The task was to set the biaxial strain in the (0001) plane so that HgSe (P3_221) had a minimum direct gap of 1.208 eV, within 0.006 eV. Calculations with LAK in VASP answered it. We did not relax the structures here. That had been done earlier with PBE+D3(BJ). We could run the calculations at 0, +0.75, +1.5 and +2.25 % and at no other settings.

The search began at 0 %, which gave 1.091 eV.

The first run had used the setting at one end of the range. Its result was too low. Only settings on one side were left. The next was +0.75 %. It gave 1.128 eV.

The linear estimate from the last two runs was about +2.37 %. The nearest setting we could use was +2.25 %. There the value was 1.209 eV.

The target of 1.208 eV was met at +2.25 %, with 1.209 eV. That took three runs.